The aim here is to find the biaxial strain in the (0001) plane for which Al2SbAs (P3m1) has a density of 4.06 g/cm³, to within 0.01 g/cm³. Calculations were carried out with VASP at the PBEsol level. Runs are available at -2, -1, 0, +1 and +2 % and at no other settings.

We began at 0 %, which yields 4.00 g/cm³.

Because stretching a crystal usually lowers its density, a result that is too low points towards −1 %. The calculation at that setting gives 4.06 g/cm³.

With the target of 4.06 g/cm³ now matched within the tolerance, the search ends after two runs.